## Finding the biaxial strain in its plane that gives WTeSe (single layer) a chosen mean nearest-neighbour distance

Runs with PBE in VASP 6.6.1 are used to find the biaxial strain in its plane that brings the mean nearest-neighbour distance of WTeSe (single layer) to 2.626 Å, within 0.001 Å. The choice is limited to 0, +0.8, +1.6 and +2.4 %, since runs are possible only there.

The search starts at +2.4 %, which gives 2.637 Å.
So far the result is too high, and stretching a crystal usually moves its atoms apart. The search therefore continues with +0.8 %, giving 2.626 Å.
At +0.8 %, with 2.626 Å, the target of 2.626 Å is met after two runs.